### The effective hole mass of crystals that contain indium: a targeted search

The question addressed here is which of 11 crystals that contain indium reaches an effective hole mass of 0.389 mₑ, allowing a deviation of 0.070 mₑ. Candidates were calculated singly with mBJ in VASP 6.6.1. All calculations start from structures relaxed with PBEsol. The minimum direct gap of each candidate is known from earlier calculations and is listed in the table below.

```
candidate   structure  minimum direct gap (eV)
YSc3InN5         I4mm                     1.11
Y6ScInN8         C2/m                     1.57
AlGaIn2N4         R3m                     1.29
ScZnInO4          R3m                     3.41
Sc4InN5          C2/m                     2.11
ScInO3            R32                     5.02
AlGaIn2O6       P-6m2                     4.21
AlGaInSb3        P3m1                     0.51
InBN2           P-4m2                     1.66
Ga2InN3          P3m1                     1.52
Al3InAs2P2       Pmm2                     2.06
```

The selection is guided by earlier results for crystals that contain indium: in these, a larger minimum direct gap mostly goes with a larger effective hole mass.

For Y6ScInN8, the first candidate, the calculated effective hole mass is 0.712 mₑ. The next candidate is YSc3InN5, selected for its smaller minimum direct gap of 1.11 eV, since the previous value was too high. Its result is 0.431 mₑ. Since the value is within the tolerance, this crystal is identified as the one sought, and no further candidates need to be examined.